### SiGeSn2 (P3m1): adjusting the share of Si replaced by Pb to reach a set volume per atom

Using UPET and PET-OMAD-S, we search for the share of Si replaced by Pb at which SiGeSn2 (P3m1) reaches a volume per atom of 31.2 Å³ within 0.3 Å³. Calculations are available only at the following settings: 0, 25, 50, 75 and 100 %.

At 50 %, the first result is 30.3 Å³. This is too low. With one point we cannot tell which way to go, so a second run is made at 25 %. It gives 28.9 Å³. From a linear estimate based on the last two results, the target lies near 66 %. At 75 %, the closest setting, the result is 31.7 Å³. Here the search ends without success. The results for 50 % and 75 %, two neighbouring settings, bracket the target of 31.2 Å³, and neither is close enough. We report 75 % as the closest, with 31.7 Å³. A straight line between the two would reach the target at about 66 %.